Which of 15 crystals that contain tungsten reaches a formation energy of -0.6749 eV/atom? A deviation of up to 0.1000 eV/atom is accepted. The candidates are calculated one after the other, using PBE in SIESTA.

The volume per atom of each candidate is known from earlier calculations. The values are listed below.

| candidate | structure | volume per atom (Å³) |
|---|---|---|
| W3Mo5N8 | Cm | 10.23 |
| LiWO3 | cubic perovskite | 11.85 |
| TaWSi4 | Pmma | 14.51 |
| CrW2O9 | Cmmm | 14.60 |
| TaNb2WP4 | R3m | 16.54 |
| TiTa2W | C2/m | 17.33 |
| VW2N3 | P-6m2 | 9.90 |
| HfWO4 | Pc | 11.21 |
| Ta2WMoP4 | Pm | 15.50 |
| RuW3N4 | P3m1 | 11.84 |
| TaW3 | Cmmm | 16.65 |
| NbCo6W | P-6m2 | 11.79 |
| Nb2WCN2 | P3m1 | 10.87 |
| HfWO5 | Pm | 13.91 |
| WSe3 | P4/nmm | 34.78 |

Among crystals that contain tungsten, a larger volume per atom mostly goes with a higher formation energy. Earlier results show this. The search uses it as a guide.

The first candidate is WSe3. Its formation energy comes out as 0.2129 eV/atom. The value lies above the target. So the next candidate should have a smaller volume per atom. TiTa2W is chosen, at 17.33 Å³. Its result is -0.0052 eV/atom. Too high. The next pick is LiWO3, whose volume per atom is smaller, at 11.85 Å³. It gives -2.0766 eV/atom. The target should lie near a volume per atom of 15.56 Å³, by a straight line through the last two results. Ta2WMoP4 has 15.50 Å³, the nearest value left. The calculation gives -0.6564 eV/atom. This crystal matches the target of -0.6749 eV/atom. The search is complete after four runs.